## Search over strain along [001] under uniaxial stress for a specified isotopically pure lattice thermal conductivity at 300 K of Zn2TeSe (P-4m2)

We require the strain along [001] under uniaxial stress that brings the isotopically pure lattice thermal conductivity at 300 K of Zn2TeSe (P-4m2) to 15.5 W/(m K) (tolerance 0.1 W/(m K)). Runs were made with UPET 0.3.1 at the PET-MAD-S 1.6 level. Only the settings 0, +1, +2 and +3 % are available for calculation.

At 0 % the result is 16.3 W/(m K). Because the first setting was at the edge of the range and its value was too high, the remaining settings all lie in one direction. +1 % follows and returns 15.9 W/(m K). A straight line through the last two runs suggests +2.0 %. The nearest setting that can be used is +2 %, giving 15.5 W/(m K). This meets the target of 15.5 W/(m K) within tolerance. The search is complete after three runs.